Among 10 crystals of space group F-43m, we look for a formation energy of -0.81 eV/atom within 0.10 eV/atom. Candidates are run one after another, with SevenNet-0 in SevenNet. The mean atomic mass of each candidate is already known:

| candidate | mean atomic mass (u) |
|---|---|
| TaNbW2 | 160.4 |
| SrLaTiAlO6 | 39.7 |
| CsRbSnBr6 | 90.7 |
| MgGa2N2F2 | 32.8 |
| Lu4CdNi | 145.2 |
| BaSrZrSnO6 | 53.1 |
| FePd2Pt | 115.9 |
| SrCdCuPd | 92.5 |
| GaMo4S8 | 54.6 |
| Cu2AgSn | 88.4 |

We use a trend from earlier results for crystals of space group F-43m: where the mean atomic mass is higher, the formation energy is mostly higher. The first candidate is FePd2Pt. Its formation energy comes out as -0.08 eV/atom. Too high. Next is Cu2AgSn, whose mean atomic mass is lower, at 88.4 u. The result is 0.11 eV/atom. Cu2AgSn does not follow the rule of thumb and lands further off. The mean atomic mass is not the whole story. We go on. Since the result is too high, the next candidate has a lower mean atomic mass: BaSrZrSnO6, at 53.1 u, giving -2.76 eV/atom. The value is below the target. We move to a higher mean atomic mass and try GaMo4S8 (54.6 u), which gives -0.82 eV/atom. The result meets the target of -0.81 eV/atom, so this is our crystal.